Among 9 crystals that contain magnesium, we seek one with a band gap of 6.53 eV ± 0.20 eV, computing candidates in turn with PBE0@PBE using GPAW 26.7.0. The underlying crystal structures were obtained by relaxation with r2SCAN. Known values of mean atomic mass for all candidates are given below.

```
candidate	structure	mean atomic mass (u)
MgSnTeSe	P3m1	87.4
Mg2SiGeO6	Cc	24.5
MgCdHgS3	P3m1	72.2
MgO	rock salt	20.2
Mg3SnPb2Se6	C2/m	90.0
MgHgSe2	R3m	95.7
Mg2ZnCdHg2Te6	Pmm2	116.1
Ca3MgTe8	R-3	97.1
MgGeN2	R-3m	31.2
```

Among crystals that contain magnesium, a higher mean atomic mass has mostly gone with a smaller band gap in earlier results, and this guides the search.

The first candidate, MgHgSe2, gives 1.71 eV. Since the value lies below the target, we turn to MgO, whose mean atomic mass is lower at 20.2 u. It gives 7.31 eV. A linear estimate places the target near a mean atomic mass of 30.7 u. The closest remaining candidate, MgGeN2 at 31.2 u, yields 4.38 eV. From a straight line through the last two points, the target lies at a mean atomic mass near 23.1 u. We calculate Mg2SiGeO6 (24.5 u) and obtain 6.12 eV. The search ends without a match. The results so far and the guiding rule place the wanted mean atomic mass between 20.2 u and 24.5 u, but no untried candidate falls in this interval. The closest result is that of Mg2SiGeO6, at 6.12 eV.